Calculations with PBEsol in Quantum ESPRESSO are used to find the pressure at which Ta (bcc) has a density of 17.80 g/cm³. A deviation of up to 0.06 g/cm³ is accepted. The available settings are 0, 4, 8, 12 and 16 GPa, and no others can be run.

The first setting is 8 GPa, and it gives 17.67 g/cm³. So far the result is too low. It is known that pressure raises the density. This points to 12 GPa as the next setting, which gives 17.97 g/cm³. The target of 17.80 g/cm³ falls between two neighbouring settings, 8 GPa and 12 GPa. Neither result is close enough. The closer of the two is 8 GPa, which gives 17.67 g/cm³. Drawing a straight line between the results, the target corresponds to about 9.7 GPa.